Using PBEsol in the unnamed code, I searched for the isotropic strain that gives ScAl3 (Cu3Au type) a pressure of 7.9 GPa, within 0.4 GPa. Only the settings -3, -2.4, -1.8, -1.2 and -0.6 % can be calculated here.

I start at -1.8 %, which gives 5.6 GPa. Because compressing the lattice raises the pressure and the current value is too low, the next setting to try is -3 %. It gives 10.0 GPa.

The last two runs, joined by a straight line, point to about -2.43 %. I take -2.4 % as the nearest setting and obtain 7.7 GPa. It meets the target of 7.9 GPa within the tolerance, so I made no further runs.